Among 11 crystals that contain tantalum, which one has a Fermi velocity of 4.08 ×10⁵ m/s to within 0.08 ×10⁵ m/s? I find out by calculating candidates one by one with PBE+SOC, in FLEUR MaX-R8.1. Before these calculations I relaxed the crystal structures with a different method, PBEsol. The table below gives the known mean atomic mass of all candidates.

| candidate | structure | mean atomic mass (u) |
|---|---|---|
| TaPtSi2 | P4/mmm | 108.0 |
| TaGa3 | I4/mmm | 97.5 |
| TaAg3 | Cu3Au type | 126.1 |
| TaIr3 | Cu3Au type | 189.4 |
| TaPd3 | I4/mmm | 125.1 |
| TaNb3 | P4/mmm | 114.9 |
| TaRu3 | Cu3Au type | 121.0 |
| TaNbC2 | P-3m1 | 74.5 |
| TaAl | P-3m1 | 104.0 |
| TiTaAl2 | Pmmm | 70.7 |
| TaAl3 | I4/mmm | 65.5 |

For crystals that contain tantalum, earlier results show that a higher Fermi velocity mostly comes with a higher mean atomic mass. This guides my choice among the candidates. TaNbC2 comes first and gives 4.31 ×10⁵ m/s. That is too high, so I turn to a crystal with a lower mean atomic mass: TaAl3, whose mean atomic mass is 65.5 u. It gives 3.29 ×10⁵ m/s. A linear estimate from the last two results places the target near a mean atomic mass of 72.5 u. The closest remaining candidate is TiTaAl2 (70.7 u). It gives 4.03 ×10⁵ m/s. This crystal fits 4.08 ×10⁵ m/s, and it ends the search after three runs.